The task is to locate the share of In replaced by Al at which InP (zinc blende) reaches a bulk modulus of 82.21 GPa, with a tolerance of 1.00 GPa. Calculations were done with PET-OMAD-S in UPET. Only the following settings can be checked: 0, 25, 50, 75 and 100 %.

First, at 50 %: 73.47 GPa. The result falls short of the target, and a single run cannot tell which way to move. At 100 %, the second run gives 82.86 GPa. This lies within tolerance of the target of 82.21 GPa, and the search ends after two runs.